My goal was a band gap of 0.65 eV for SiGe (zinc blende), within 0.03 eV, by adjusting the strain along [001] under uniaxial stress. I did the calculations in VASP at the MGGAC level. The atomic positions and cells were taken from a prior HSE06 relaxation. I can't choose the setting freely. The runs can be done at -3.6, -2.4, -1.2 and 0 % and at no other values.

I began with 0 %, which gave 1.24 eV. The value from my first run was too high, and that run had used the last setting available in that direction. That left one side only, so I tried -2.4 % and got 0.86 eV.

Following a straight line through the last two results, I expected the target near -3.7 %. So I tried -3.6 %, the nearest setting, and got 0.67 eV. So -3.6 % is the answer, with 0.67 eV. I needed three runs to get there.